Which thickness of a film with (11-20) faces gives YCuSO (R3m) a mean nearest-neighbour distance of 2.1472 Å, within 0.0020 Å? Runs with PBEsol in VASP settle the question. Calculations are available only at the following settings: 5.7, 7.6, 9.5 and 11.4 Å.

At 11.4 Å, the first run yields 2.1593 Å. Because the first setting lay at the limit of the range and the value came out too high, only one side is left to search. The run at 7.6 Å gives 2.1381 Å.

Since the results at 7.6 Å and 11.4 Å bracket the target, a run at 9.5 Å comes next and gives 2.1481 Å. That meets the target: at 9.5 Å the value is 2.1481 Å, after three runs.

The following table gives every run in order of execution.

```
thickness (Å)  mean nearest-neighbour distance (Å)
11.4                                        2.1593
7.6                                         2.1381
9.5                                         2.1481
```